The goal is a surface energy of 0.421 J/m², within 0.030 J/m². There are 10 films that contain indium to choose from, and each is calculated with PET-OMat-S in UPET 0.3.1 only when needed. For each candidate, the mean nearest-neighbour distance was obtained in earlier calculations. The values are collected here.

| candidate | crystal structure | film | mean nearest-neighbour distance (Å) |
|---|---|---|---|
| In2AsN(11-20) | P3m1 | 7.7 Å | 2.262 |
| In4SbAsP2(010) | Cm | 10.7 Å | 2.618 |
| AlIn2P3(11-20) | P3m1 | 6.1 Å | 2.453 |
| InSnBi(100) | I4mm | 5.4 Å | 3.196 |
| Ga4InAs5(11-20) | R3m | 8.1 Å | 2.492 |
| AlGa3InP5(11-20) | R3m | 3.9 Å | 2.335 |
| AgInTe2(11-20) | R3m | 9.3 Å | 2.770 |
| Sc2AlIn2N5(100) | C2/m | 4.6 Å | 2.091 |
| YScInN3(010) | Imm2 | 7.1 Å | 2.295 |
| GaIn5As6(010) | Cm | 13.0 Å | 2.603 |

In earlier results for films that contain indium, crystals with a larger mean nearest-neighbour distance mostly show a lower surface energy. That is the rule used here to select candidates.

First, AlGa3InP5(11-20) is calculated, giving 0.554 J/m². The result is too high, so the search moves to a larger mean nearest-neighbour distance. For AlIn2P3(11-20), with 2.453 Å, the value is 0.672 J/m². Contrary to the rule of thumb, the result for AlIn2P3(11-20) lies further from the target, which shows that mean nearest-neighbour distance is not all that matters. We carry on. Since the result is too high, we pick a crystal with a larger mean nearest-neighbour distance, namely GaIn5As6(010) (2.603 Å), and get 0.450 J/m². Here the search ends, since this is the crystal we wanted.